The mean nearest-neighbour distance of FePt (P4/mmm) is to be brought to 2.5664 Å (tolerance 0.0060 Å) by varying the biaxial strain in the (110) plane. Each run uses PBEsol in VASP 6.6.1. Runs can be set up at -4.5, -3, -1.5 and 0 %. Intermediate settings are not possible.

Run 1, at 0 %, gives 2.6416 Å.
So far the value is too high. The next run uses -3 %, chosen because stretching a crystal usually moves its atoms apart. It gives 2.5624 Å.
The target was 2.5664 Å, and this result is within tolerance. Done.
Exactly 2.5664 Å would lie at about -2.85 %, interpolated from the runs.